Worked exercise: searching crystals that contain scandium for a given band gap

Exercise: search 13 crystals that contain scandium for a band gap of 2.178 eV. The tolerance is 0.100 eV. We calculate one candidate at a time with r2SCAN+rVV10 in VASP 6.6.1. All crystal structures had been optimized with LDA before the calculations. Each candidate's mean atomic mass is given below. These values are known before the search begins.

```json
[
  {"candidate": "Sc2Ru2AsP (P-6)", "mean atomic mass (u)": 66.32},
  {"candidate": "LuScAl2O6 (I-42m)", "mean atomic mass (u)": 36.99},
  {"candidate": "ScAl2GaO6 (R3)", "mean atomic mass (u)": 26.46},
  {"candidate": "Sc2AlBiO6 (R3)", "mean atomic mass (u)": 42.19},
  {"candidate": "Sc2AlInN4 (Pmm2)", "mean atomic mass (u)": 35.97},
  {"candidate": "Sc2ZrHfIn2Co4 (Amm2)", "mean atomic mass (u)": 82.50},
  {"candidate": "Sc2AlIn3N6 (C2/m)", "mean atomic mass (u)": 45.45},
  {"candidate": "Sc3AlInN5 (Imm2)", "mean atomic mass (u)": 34.67},
  {"candidate": "ScNbO4 (P-4m2)", "mean atomic mass (u)": 33.64},
  {"candidate": "Sc3In2N5 (Immm)", "mean atomic mass (u)": 43.45},
  {"candidate": "ScInN2 (Pmmn)", "mean atomic mass (u)": 46.95},
  {"candidate": "Sc2AlGaIn2N6 (C2)", "mean atomic mass (u)": 41.69},
  {"candidate": "Sc2ZnO4 (spinel)", "mean atomic mass (u)": 31.33}
]
```

For crystals that contain scandium, earlier results link the mean atomic mass to the band gap. A higher mean atomic mass mostly comes with a smaller band gap. The search follows this trend.

The search begins with Sc2AlInN4, which gives 1.624 eV. The last result lies below the target. We pick ScNbO4, since its mean atomic mass of 33.64 u is lower. Its result is 2.261 eV. The value matches the target within the tolerance. This crystal is the one sought, found after two runs.